The strain along [001] under uniaxial stress at which the volume per atom of PdSn4 (Ccce) reaches 24.76 Å³, within 0.01 Å³, was determined from SevenNet-l3i5 calculations performed with SevenNet 0.13.0. The search is limited to the values -1.5, -1, -0.5 and 0 %, at which calculations can be performed.

A value of 24.82 Å³ resulted from the initial run at 0 %.

The value obtained so far was too high. Since stretching a crystal usually gives it more volume, the search moved to -1 %, which gave 24.76 Å³.

This result agrees with the target within the tolerance, so that no further runs were required.